### Setting the biaxial strain in the (001) plane to obtain a target mean nearest-neighbour distance for K2Se (antifluorite)

Using Quantum ESPRESSO 7.5 and PBEsol, we look for the biaxial strain in the (001) plane at which the calculated mean nearest-neighbour distance of K2Se (antifluorite) equals 3.32 Å, allowing a deviation of 0.01 Å. Only 0, +1.2, +2.4 and +3.6 % are available as settings for the runs, and any answer must be chosen from among them.

At 0 %, where we start, the calculation gives 3.28 Å.

Since the value is too low and stretching a crystal usually moves its atoms apart, there is no need to test settings on the other side. The next run, at +2.4 %, produces 3.32 Å. This lies within the tolerance of the target, so the search ends here.